Sc5Al2P7 (C2/m): steering its strain normal to the plane with the biaxial strain in the (010) plane

Which biaxial strain in the (010) plane brings the strain normal to the plane of Sc5Al2P7 (C2/m) to −0.50 %, give or take 0.07 %? Runs with vdW-DF-cx in SIESTA settle it. The available runs cover -2, -1, +1 and +2 % and nothing in between.

We start at +2 % and obtain −0.68 %. It is known that a crystal that is stretched in a plane usually gets thinner across it. With the current value too low, the search moves to −1 % and obtains 0.35 %. Between −1 % and +2 % the value should pass the target, so +1 % is the next choice. The result is −0.35 %. None of the settings works. The target of −0.50 % lies between the values from +1 % and +2 %, adjacent settings that both fall outside the tolerance. Of these, +1 % is closer, with −0.35 %. Interpolating linearly, the target corresponds to about +1.5 %.